Candidates: 14 crystals of the ReO3 type. Target mean nearest-neighbour distance: 2.3046 Å, within 0.0200 Å. Method: PET-OMAD-S in UPET 0.3.1, one candidate at a time.

The table below gives the known mean atomic mass of each candidate.

| candidate | mean atomic mass (u) |
|---|---|
| MoO3 | 36 |
| ScF3 | 25 |
| YF3 | 36 |
| MoS3 | 48 |
| WSe3 | 105 |
| WO3 | 58 |
| WS3 | 70 |
| AlF3 | 21 |
| InF3 | 43 |
| LuF3 | 58 |
| ReO3 | 59 |
| BiF3 | 66 |
| OsO3 | 60 |
| MoSe3 | 83 |

The choice is guided by earlier results for crystals of the ReO3 type. There, a higher mean atomic mass usually means a larger mean nearest-neighbour distance.

The first candidate is ScF3. Its mean nearest-neighbour distance comes out at 2.0115 Å. That is too low. The next candidate has a higher mean atomic mass: WO3, at 58 u. It gives 1.9029 Å. The result for WO3 moved away from the target. This goes against the rule of thumb. The mean atomic mass alone does not decide the outcome. To bring the result up, we choose WSe3, whose mean atomic mass of 105 u is higher. Its result is 2.4425 Å. By a linear estimate, the target lies near a mean atomic mass of 93 u. The next candidate is MoSe3 (83 u), the closest left. It gives 2.4398 Å. Too high. WS3, with a lower mean atomic mass of 70 u, comes next. It yields 2.3201 Å. The result for WS3 is 2.3201 Å, which meets the target. The search is done.